I ask at which strain along a shortest lattice vector under uniaxial stress the mean nearest-neighbour distance of TiSnS4 (single layer) reaches 2.489 Å, within 0.001 Å, and answer this with PBE calculations in VASP. For this question I was limited to -1.5, 0, +1.5 and +3 %.

The initial run at -1.5 % gives a value of 2.480 Å.

At this point my result was too low. It is known that stretching a crystal usually moves its atoms apart, so the next setting I chose was 0 %, and it yielded 2.485 Å.

A straight line through the last two runs reaches the target at about +1.2 %. The nearest available setting is +1.5 %, which gives 2.490 Å.

The result agrees with 2.489 Å within the tolerance, which concluded the search. In total I made three runs.